# Dependence of the lattice parameter a of BaAl2SnO6 (P4/mmm) on the pressure

For BaAl2SnO6 (P4/mmm), the pressure is varied until the calculated lattice parameter a equals 3.727 Å within 0.004 Å. All runs use r2SCAN in VASP. Calculations are available only at the settings 0, 4, 8 and 12 GPa.

The initial run is made at 0 GPa and gives 3.801 Å. The value so far is too high. Since pressure usually shortens the lattice parameters, the next run used 4 GPa, which gave 3.775 Å. From the last two runs, a linear estimate puts the target at roughly 11.4 GPa. At 12 GPa, the nearest setting available, the result is 3.728 Å. This meets the target of 3.727 Å within the tolerance, and the search concludes after three runs.